**Matching a desired substitution energy among silicon-doped crystals**

One of 9 silicon-doped crystals is wanted with a substitution energy of 2.568 eV, within 0.200 eV. Candidates are calculated one at a time with MACE-MPA-0, using MACE 0.3.16.

What earlier calculations tell us about the change in volume per atom of the candidates is summarised in this table.

```
candidate     crystal structure                      defect  change in volume (%)
ScN                   rock salt  Si-doped, cell of 32 atoms                 4.048
GaInSbAs                   Pmm2  Si-doped, cell of 32 atoms                −0.278
Ga3AlAs4                   P3m1  Si-doped, cell of 32 atoms                −1.085
MgSe                   wurtzite  Si-doped, cell of 72 atoms                 0.522
Mg2As2O7                   C2/m  Si-doped, cell of 33 atoms                −1.893
AlGaO3                      R-3  Si-doped, cell of 40 atoms                −1.231
SnS2                      Fd-3m  Si-doped, cell of 24 atoms                −3.090
AlGaIn2Sb3As                 Cm  Si-doped, cell of 32 atoms                −1.676
BeTe                zinc blende  Si-doped, cell of 54 atoms                −0.694
```

Among silicon-doped crystals, the change in volume per atom and the substitution energy tend to rise together in earlier results, so a larger change in volume per atom points to a higher substitution energy. This helps decide where to look.

First in line is Si-doped MgSe, with a calculated substitution energy of 4.561 eV. Since the value is above the target, the search moves to a crystal with a smaller change in volume per atom, namely Si-doped BeTe (−0.694 %), which gives 2.616 eV. That falls inside the tolerance, so this is the crystal the search set out to find.